Search over biaxial strain in the (0001) plane for GaS (P6_3/mmc). Target band gap: 1.134 eV within 0.020 eV. Each run is a PBE+D3(BJ) calculation in GPAW. Calculations can be done for -1, 0, +1 and +2 % and for no other settings.

Run 1, at -1 %: 1.609 eV.

Run one was at an extreme setting. The value was above the target. Only one direction is left to search. +1 % was tried next. Result: 1.354 eV.

A straight line through the last two runs reaches the target at about +2.7 %. The nearest available setting is +2 %. It gives 1.124 eV.

This is close enough. The search is complete after three runs.

All runs are listed below in the order they were made.

| strain (%) | band gap (eV) |
|---|---|
| -1 | 1.609 |
| 1 | 1.354 |
| 2 | 1.124 |